**Screening crystals that contain indium by shear modulus**

Calculations with PBE in VASP, made for one candidate at a time, are to find which of 9 crystals that contain indium has a shear modulus of 6 GPa, within 1 GPa. The formation energy of every candidate is known from previous calculations and is collected in the following table.

| candidate | formation energy (eV/atom) |
|---|---|
| Sc2GaInO6 (P-3m1) | −2.47 |
| In2SbP (P3m1) | −0.11 |
| GaInP2 (P3m1) | −0.28 |
| Al2In (CdI2 type) | 0.16 |
| Sc3InN (Pm-3m) | −1.12 |
| In5AsP4 (I-4m2) | −0.23 |
| Ga2InP3 (P6_3mc) | −0.32 |
| Sc2GaInN4 (P-42m) | −0.85 |
| Al2InAs3 (Imm2) | −0.40 |

For crystals that contain indium, previous results indicate that the shear modulus is mostly lower where the formation energy is higher. The search uses this to select candidates.

The first candidate is Al2InAs3, whose shear modulus comes out as 34 GPa. Since the value is too high, In2SbP is chosen next for its higher formation energy of −0.11 eV/atom. It yields 22 GPa. To bring the value down, a crystal with a higher formation energy is needed. Al2In, with 0.16 eV/atom, gives 6 GPa. It is thus the crystal that was looked for.